# Search among films that contain arsenic for a target electron affinity

Among 11 films that contain arsenic, we looked for an electron affinity of 4.005 eV to within 0.020 eV, calculating one candidate at a time with PBEsol+D3(BJ) in GPAW. Before these calculations, all structures had already been relaxed with PBE. The band gap of each candidate was already known from earlier calculations and is listed below.

| candidate | crystal structure | film | band gap (eV) |
|---|---|---|---|
| BAs(110) | zinc blende | 20.4 Å | 0.25 |
| Al3Ga2As3P2(100) | Imm2 | 8.0 Å | 1.17 |
| AlInAs2(11-20) | R3m | 8.4 Å | 1.20 |
| LiCdAs(110) | half-Heusler | 8.9 Å | 0.48 |
| Al2SbAs(11-20) | R3m | 8.5 Å | 0.89 |
| Ga2InSb2As(11-20) | P3m1 | 8.8 Å | 0.74 |
| In2AsP(11-20) | R3m | 4.3 Å | 1.67 |
| GaInSbAs(11-20) | R3m | 8.8 Å | 0.76 |
| HgGeAsN(11-20) | P3m1 | 3.9 Å | 1.61 |
| Ga3As2N(100) | Imm2 | 7.6 Å | 1.17 |
| Al2Ga3As3P2(100) | Imm2 | 4.0 Å | 1.86 |

The choice followed earlier results for films that contain arsenic, in which a larger band gap was mostly accompanied by a smaller electron affinity.

The first candidate was BAs(110), and its electron affinity came out as 4.849 eV. This was too high, so a crystal with a larger band gap came next: In2AsP(11-20), whose band gap is 1.67 eV. It gave 3.628 eV. Following a straight line through the last two points, we aimed for a band gap of about 1.23 eV. The nearest remaining crystal, AlInAs2(11-20) at 1.20 eV, gave 4.008 eV. That matched the target of 4.005 eV, and no further crystals were checked.